Locating a prescribed maximum zone-centre phonon frequency without LO shift within a set of crystals that contain potassium

The question is which of 9 crystals that contain potassium has a maximum zone-centre phonon frequency without LO shift of 117.6 cm⁻¹, to within 10.0 cm⁻¹. Candidates are calculated one after the other with PBE+D3(BJ) in CP2K 2026.2. Earlier calculations give the volume per atom of each candidate. The values are listed below.

```
candidate  structure  volume per atom (Å³)
K8SeS3         Pm-3m                 33.82
RbKSn2I6      P4/mmm                 47.82
K8SeO3         Pm-3m                 25.20
K2BaS2         P-3m1                 32.50
KH         rock salt                 21.71
KBiO3           R-3c                 15.35
K3BrCl2       I4/mmm                 32.69
KI         rock salt                 43.05
K8Te3Se        Pm-3m                 42.15
```

Earlier work on crystals that contain potassium links the volume per atom to the maximum zone-centre phonon frequency without LO shift inversely. Where the volume per atom is larger, the maximum zone-centre phonon frequency without LO shift mostly falls. This guides the selection.

The first candidate is KH. Its maximum zone-centre phonon frequency without LO shift comes out as 494.3 cm⁻¹. Too high a value calls for a larger volume per atom. The candidate KI, with 43.05 Å³, is calculated next and gives 108.0 cm⁻¹. The target is met by KI, with 108.0 cm⁻¹. Altogether two runs were needed.